Finding the strain along [100] under uniaxial stress that gives ZrTiGe2 (Amm2) a chosen uniaxial stress

Calculations with PBE in GPAW 26.7.0 seek the strain along [100] under uniaxial stress at which the uniaxial stress of ZrTiGe2 (Amm2) equals 1.6 GPa, within 0.2 GPa. The possible settings are -1.5, -0.75, +0.75 and +1.5 %. Values between them were not calculated.

The search starts at −1.5 %. This gives −1.5 GPa. The result so far was too low. Since more stretching needs more tensile stress, the next run used −0.75 %. It gave −0.8 GPa. By a linear estimate, the target lies at about +1.82 %. The run is made at +1.5 %, the nearest possible setting. It yields 1.5 GPa. This is within the tolerance, and the search ended.

A full list of the runs follows. The table keeps the order in which they were made.

| strain (%) | uniaxial stress (GPa) |
|---|---|
| −1.5 | −1.5 |
| −0.75 | −0.8 |
| 1.5 | 1.5 |